We look for the biaxial strain in the (001) plane that brings the strain normal to the plane of NbW2Mo3 (C2/m) to −1.252 %, allowing a deviation of 0.100 %. Each run uses PET-MAD-S 1.6 in UPET. Runs are possible at -1.6, -0.8, +0.8 and +1.6 % and at no other setting.

We start at +0.8 %. The result is −0.613 %. The value so far is too high. Since a crystal that is stretched in a plane usually gets thinner across it, the next setting to try is +1.6 %, which gives −1.231 %. The search is therefore complete after two runs, with the result within the tolerance.